We seek the pressure at which GaInAsN (R3m) has a volume per atom of 18.32 Å³, to within 0.06 Å³. The answer comes from rVV10 calculations run in the unnamed plane-wave code. The accessible settings are limited to 0, 1, 2, 3 and 4 GPa.

Starting at 0 GPa, the calculation returns 19.28 Å³. The value so far is too high. It is known that pressure lowers the volume per atom. The next run therefore uses 2 GPa, which gives 18.59 Å³. Drawing a straight line through the two latest points places the target near 2.8 GPa. The run is made at 3 GPa, the nearest available setting, and gives 18.31 Å³. This result is within the tolerance. No further run is needed.